This work finds, by PBE0@PBE calculations with GPAW 26.7.0, the biaxial strain in the (0001) plane for which the minimum direct gap of ZnSiN2 (R3m) equals 2.55 eV to within 0.01 eV. The structures used here come from relaxations with PBE. We considered exclusively the values -1.6, -0.8, 0, +0.8 and +1.6 %.

We start at 0 % and obtain 2.72 eV. Above target after one run, the search continues at +1.6 %, with a result of 2.55 eV. This meets the target: at +1.6 %, the value is 2.55 eV, after two runs.